Which of the crystals that contain silicon has the wanted volume per atom

Which of 10 crystals that contain silicon has a volume per atom of 12.7 Å³, within 0.6 Å³? The volume per atom is calculated with rev-vdW-DF2 in CP2K 2026.2, one candidate at a time.

The mean atomic mass of each candidate is already known and is listed in the table below.

```
candidate      structure  mean atomic mass (u)
HfTa2Si2Ge4           P2                 98.56
PdPtSi2           Pmc2_1                 89.42
Si3Ge7               R3m                 59.27
SiO2              P3_121                 20.03
CaSi2               R-3m                 32.08
Si3GeSnC3           P3m1                 38.95
HfSi3SnC3           P3m1                 52.19
Zr2SiN3            P-3m1                 42.09
SiSn         zinc blende                 73.40
ZrSi2Te8C           P3m1                 98.35
```

Within crystals that contain silicon, the volume per atom has mostly been larger where the mean atomic mass is higher, according to earlier results. This rule, limited to crystals that contain silicon, steers the choice of candidates.

First calculated is ZrSi2Te8C, and the result is 56.7 Å³. Since the result lies above the target, we turn to a crystal with a lower mean atomic mass. This is CaSi2, at 32.08 u, and it gives 22.2 Å³. That is too high, so the next candidate has a lower mean atomic mass: SiO2, with 20.03 u. It gives 12.4 Å³. This is close enough to 12.7 Å³, so this crystal is the answer to the search.